Matching a target shear modulus within crystals that contain mercury

13 crystals that contain mercury are candidates. Target shear modulus: 12.91 GPa, within 0.70 GPa. Each is calculated in turn with PET-OMat-S in UPET. From earlier calculations, the candidates have the following volumes per atom.

| candidate | structure | volume per atom (Å³) |
|---|---|---|
| Zn3HgSeS3 | P3m1 | 22.65 |
| Cd4Hg2Se3S3 | P3m1 | 28.30 |
| Be3HgTe2S2 | P3m1 | 21.50 |
| Mg2ZnHgS4 | Cm | 23.27 |
| NiHg2 | P4/mmm | 20.41 |
| ZnCdHgS3 | P3m1 | 24.35 |
| Mg2Cd2HgTe5 | P3m1 | 35.74 |
| Hg5Te3Se2 | Imm2 | 34.41 |
| Mg2Cd2HgS5 | P3m1 | 25.09 |
| HgZnTe2 | R3m | 33.14 |
| Hg6Te3Se2S | P3m1 | 33.20 |
| CdNi6Hg2Pb3 | P-6m2 | 18.26 |
| BeHgS2 | R3m | 20.06 |

Among crystals that contain mercury, a larger volume per atom has mostly gone with a lower shear modulus in earlier results. The choice follows this.

1. First candidate: ZnCdHgS3, shear modulus 20.34 GPa.
2. To bring the result down, Cd4Hg2Se3S3 was tried, having a larger volume per atom of 28.30 Å³. It gives 15.41 GPa.
3. This is too high, so a crystal with a larger volume per atom is taken next: HgZnTe2, whose volume per atom is 33.14 Å³. It gives 16.19 GPa.
4. HgZnTe2 moved away from the target, against the rule of thumb, so volume per atom is not all that counts. The search continues. To bring the result down, Hg5Te3Se2 was tried, having a larger volume per atom of 34.41 Å³. It gives 14.34 GPa.
5. Linear estimate from the last two results: volume per atom about 35.39 Å³. Closest remaining is Mg2Cd2HgTe5, at 35.74 Å³, giving 12.53 GPa.

This crystal lies within tolerance of the target, and the search is complete.